For MgZnO2 (P-6m2), the biaxial strain in the (0001) plane is to be found at which the band gap equals 3.240 eV within 0.020 eV. Runs are made with G0W0@PBE in VASP 6.6.1. All crystal structures had first been relaxed with PBEsol before the values were calculated. Only the settings -2, -1, 0, +1 and +2 % can be used for runs.

A first calculation is made at 0 %, with the result 2.998 eV. This is too low. Since one run does not show which direction to take, a second run is made at -1 %, giving 3.112 eV. A straight line through the last two runs reaches the target at about -2.1 %. The nearest available setting, -2 %, gives 3.238 eV. Agreement with the target within the tolerance is reached, and the search is closed, three runs having been made.

The runs described above are listed below in the order in which they were carried out.

```
strain (%)  band gap (eV)
0                   2.998
-1                  3.112
-2                  3.238
```